The aim here is to find the biaxial strain in the (0001) plane at which the density of AlB4PN4 (R3m) equals 3.15 g/cm³ to within 0.01 g/cm³. The calculations use GFN1-xTB as implemented in tblite 0.8.0. Calculations are available only at -0.75, 0, +0.75 and +1.5 %.

The search starts at 0 %, where the result is 3.18 g/cm³.

So far the value is too high. It is known that stretching a crystal usually lowers its density. The next run accordingly used +1.5 % and obtained 3.11 g/cm³.

A straight line through the last two runs reaches the target at about +0.64 %. The nearest available setting is +0.75 %, which gives 3.15 g/cm³.

This meets the target 3.15 g/cm³ within the tolerance, and no further run is needed.